# BaHf2PbO6 (P4/mmm): setting the band gap by adjusting the pressure

You wanted to know what pressure brings the band gap of BaHf2PbO6 (P4/mmm) to 3.55 eV, give or take 0.01 eV. I ran PBEsol calculations in the unnamed code to find out. The calculations can only be run at 0, 2.5, 5 and 7.5 GPa.

Starting at 0 GPa, I obtained 3.38 eV. The opening run took the setting at one limit of the range and fell short. Every remaining candidate therefore lay on one side, and 5 GPa came next, giving 3.49 eV. A straight line through the last two runs reaches the target at about 7.7 GPa. The nearest available setting is 7.5 GPa, which gave 3.55 eV. That falls within the tolerance, so no further runs were needed.